Tuning the minimum direct gap of BN (P6_3/mmc) by varying the biaxial strain in the (0001) plane

The question was at which biaxial strain in the (0001) plane BN (P6_3/mmc) would have a minimum direct gap of 6.132 eV, to within 0.020 eV. Calculations with HSE06 in Quantum ESPRESSO were used to answer it. The atomic positions and cell shapes came from an earlier relaxation with r2SCAN+rVV10. Calculations could be done only for the settings -2.4, -1.2, 0, +1.2 and +2.4 %, and no values between or beyond these were available.

I started at 0 %, which gave 5.981 eV.

The value was below the target. Since one run could not show the direction, a second run was made at -1.2 %, which gave 6.080 eV.

The change went the right way but fell short of the target, so I went further, to -2.4 %. It gave 6.179 eV.

The results for -2.4 % and -1.2 %, two neighbouring settings, bracketed 6.132 eV, but neither was close enough. The search therefore ended without a match. -2.4 % was the closest, giving 6.179 eV, and a straight line between the two points crossed the target near -1.8 %.